A target volume per atom of 12.799 Å³ for Si4GeC3 (P-43m), within 0.020 Å³, is approached by varying the strain along [111] under uniaxial stress, with each run computed using r2SCAN in VASP 6.6.1. Only the settings -2, -1, 0, +1 and +2 % were accessible to the calculations.

The search is started at 0 %, where 12.698 Å³ is obtained. Because stretching a crystal usually gives it more volume and the current value was too low, +2 % was chosen for the next run, giving 12.879 Å³. A linear estimate from the last two runs places the target near +1.1 %, so the closest available setting, +1 %, is used next and yields 12.787 Å³. The result falls within the tolerance, and the search was terminated at this point.